Matching a required elastic constant C33 within a set of crystals with the wurtzite structure

Among 13 crystals with the wurtzite structure, a crystal with an elastic constant C33 of 1041 GPa (tolerance 20 GPa) was sought. Each candidate was calculated in turn with PBEsol in VASP. Values of mean nearest-neighbour distance for all candidates, taken from previous calculations, were as follows.

| candidate | mean nearest-neighbour distance (Å) |
|---|---|
| GeSn | 2.6417 |
| CdSe | 2.6364 |
| CuCl | 2.2744 |
| GaP | 2.3506 |
| BeO | 1.6459 |
| ZnTe | 2.6270 |
| LiI | 2.7426 |
| TaN | 1.9683 |
| AlSb | 2.6678 |
| BN | 1.5600 |
| HgTe | 2.8215 |
| BeTe | 2.4272 |
| WC | 1.9741 |

For crystals with the wurtzite structure, earlier results indicated that the elastic constant C33 was mostly lower where the mean nearest-neighbour distance was larger. The search made use of this.

1. The initial candidate, WC, yielded an elastic constant C33 of 601 GPa.
2. The value was below the target. BN followed, with a smaller mean nearest-neighbour distance of 1.5600 Å, and yielded 1052 GPa.

This crystal fulfilled the target, 1041 GPa, and the search ended after two runs.